## Locating the biaxial strain in the (001) plane at which LaPd2As2 (I4/mmm) attains a target density

We determine the biaxial strain in the (001) plane at which the density of LaPd2As2 (I4/mmm) reaches 9.00 g/cm³ to within 0.01 g/cm³, using LDA calculations in VASP 6.6.1. No settings other than -2, -1, 0, +1 and +2 % were included in the calculations.

Starting at 0 %, we obtain 8.93 g/cm³. The result to date is too low. It is established that stretching a crystal usually lowers its density, so the search continues with -2 %, for which a value of 9.06 g/cm³ is obtained.

From a linear estimate through the last two points, the target should lie at roughly -1.1 %. At -1 %, the closest available setting, we obtain 9.00 g/cm³. The target is reproduced within the tolerance, and the search terminates at this point.